The question is which of 9 crystals that contain selenium has an effective electron mass of 0.656 mₑ, within 0.030 mₑ. We calculate the effective electron mass for one candidate at a time, with PBE in GPAW 26.7.0. Previous calculations provide the minimum direct gap of all candidates, and we summarise them in the table that follows.

\begin{tabular}{lrr}
\hline
candidate & structure & minimum direct gap (eV) \\
\hline
Hf2Pt2SeS7 & Cm & 0.82 \\
BaPt2Se3 & P4\_12\_12 & 0.87 \\
Mg2Zn3SnSe3S3 & P31m & 1.18 \\
Cd4Te3Se & Cm & 0.43 \\
Tl3BiSe3 & R3m & 0.99 \\
Li3LaSeC & P3m1 & 1.73 \\
Zn6Te3SeS2 & P31m & 0.35 \\
Ba3Te2Se & P-6m2 & 2.13 \\
Cd6Te5Se & P31m & 0.52 \\
\hline
\end{tabular}

The choice is guided by earlier results for crystals that contain selenium. In those, crystals with a larger minimum direct gap mostly show a larger effective electron mass.

For Cd4Te3Se, the first candidate, the effective electron mass is 0.053 mₑ. The value falls short of the target. A candidate with a larger minimum direct gap is Li3LaSeC (1.73 eV), and its result is 0.746 mₑ. The value exceeds the target. A candidate with a smaller minimum direct gap is Mg2Zn3SnSe3S3 (1.18 eV), and its result is 0.428 mₑ. The search ran for three runs and did not find the wanted crystal. Both the rule that steered it and the results so far call for a minimum direct gap between 1.18 eV and 1.73 eV. The list of untried candidates contains no crystal with a minimum direct gap in that range. The closest result was that of Li3LaSeC, 0.746 mₑ.